Target band gap among crystals that contain zinc

Among 9 crystals that contain zinc, we look for one with a band gap of 0.45 eV within 0.07 eV. The band gap is calculated for one candidate at a time with PBE in GPAW 26.7.0. All crystal structures had previously been relaxed using PBEsol. For all candidates, the mean atomic mass is known in advance, as listed below.

| candidate | structure | mean atomic mass (u) |
|---|---|---|
| MgZn4Cd3O8 | P3m1 | 46.94 |
| Zn2CdO3 | P31m | 48.53 |
| ZnGa2S4 | I-42m | 47.58 |
| Zn3Pt3As2 | Pmm2 | 116.40 |
| ZnTe | Cmcm | 96.49 |
| Zn3CdAu4 | R-3m | 137.05 |
| NbZn2Ni9 | P4/mmm | 62.66 |
| Zn2SnS3 | P3m1 | 57.61 |
| MgZnSn2O6 | Cm | 42.31 |

The choice of candidates is guided by earlier results for crystals that contain zinc. In these, the band gap is mostly smaller when the mean atomic mass is higher. Starting with ZnTe, the result is 0.00 eV. This result is too low, so the next candidate should have a lower mean atomic mass. It is NbZn2Ni9, with a mean atomic mass of 62.66 u, and gives 0.00 eV. The result is below the target. A lower mean atomic mass is chosen next: MgZnSn2O6, with 42.31 u, which gives 1.65 eV. A linear estimate gives a mean atomic mass of about 57.11 u. Among the remaining candidates, Zn2SnS3 comes closest at 57.61 u. It gives 0.45 eV. The result agrees with the target of 0.45 eV within the tolerance. This crystal is the one looked for.